The aim here is to find the biaxial strain in the (001) plane that gives Zr2HfNbO8 (Pmm2) a mean nearest-neighbour distance of 2.0786 Å, within 0.0020 Å. All runs use PBE, in VASP. Values can be obtained at 0, +1.2, +2.4 and +3.6 %, but not in between.

The search starts at +2.4 %. This gives 2.0896 Å. So far the value is too high. It is known that stretching a crystal usually moves its atoms apart. The search therefore moves to 0 %, which gives 2.0652 Å. A linear estimate from the last two runs puts the target near +1.3 %. The closest available setting is +1.2 %, which gives 2.0774 Å. The result is close enough to the target. The search took three runs.